## Searching point defects in crystals that contain nitrogen for a target maximum gap near the Fermi level

Which of 11 point defects in crystals that contain nitrogen has a maximum gap near the Fermi level of 1.313 eV, within 0.100 eV? We answer this by calculating one candidate at a time with LDA in SIESTA. The following table gives, for each candidate, the distance to the site's neighbours as found in earlier calculations.

| candidate | crystal structure | defect | mean distance to neighbours (Å) |
|---|---|---|---|
| Sc3Al2N5 | Immm | 10% C | 2.13 |
| GaAlN2 | P-4m2 | 25% Ge | 1.93 |
| Al2InN3 | Cmc2_1 | 8.33% O | 1.99 |
| PtN2 | Pa-3 | Ir-doped, cell of 24 atoms | 2.04 |
| Si3N4 | P6_3/m | 6.25% C | 1.81 |
| AlGa2In2N5 | Imm2 | 20% C | 2.07 |
| GaIn3N4 | P-43m | Mg-doped, cell of 32 atoms | 2.09 |
| ZnSiN2 | R3m | 25% B | 1.46 |
| SiGeN2O | P2_1 | 25% B | 1.54 |
| YSc2In2N5 | R-3m | 6.67% C | 2.34 |
| BN | Fmm2 | O-doped, cell of 24 atoms | 1.48 |

To guide the choice, we rely on a trend seen in earlier results for point defects in crystals that contain nitrogen: where the distance to the site's neighbours is larger, the maximum gap near the Fermi level is mostly smaller.

The first candidate is Sc3Al2N5 with 10% C. Its maximum gap near the Fermi level comes out as 0.246 eV.

Since we are below the target, we move to a smaller distance to the site's neighbours. GaAlN2 with 25% Ge, at 1.93 Å, gives 2.666 eV.

A straight line through the last two results puts the target at a distance to the site's neighbours of about 2.04 Å. Of the remaining candidates, Ir-doped PtN2 (2.04 Å) comes nearest. It gives 1.347 eV.

This value matches the target of 1.313 eV, so the crystal is the one sought, and we stop here.